**Finding a target density of states near the Fermi level among crystals that contain titanium**

The task is to find which of 8 crystals that contain titanium has a density of states near the Fermi level of 0.5 states/eV per atom, within 0.1 states/eV per atom. We calculate the density of states near the Fermi level one candidate at a time with revPBE in GPAW 26.7.0. For each candidate, the mean nearest-neighbour distance is known from earlier calculations and appears in the following table.

| candidate | structure | mean nearest-neighbour distance (Å) |
|---|---|---|
| TiWC | P3m1 | 2.13 |
| TiTaMo2 | P4/mmm | 2.78 |
| HfTiN2 | P4/mmm | 2.22 |
| NaTiAs | P4/nmm | 2.79 |
| TiTa2VC2 | P3m1 | 2.14 |
| Ti3Sn | Cu3Au type | 2.96 |
| HfTiB2 | Pmc2_1 | 2.14 |
| TiTaMo2 | Heusler | 2.78 |

For crystals that contain titanium, earlier results link a larger mean nearest-neighbour distance to a higher density of states near the Fermi level in most cases, and the search follows this trend.

We start with TiWC, which gives 0.3 states/eV per atom. Too low. The next choice is HfTiN2, with a larger mean nearest-neighbour distance of 2.22 Å, and it returns 0.4 states/eV per atom. That result matches the target within the tolerance, and this crystal is the one the search looks for.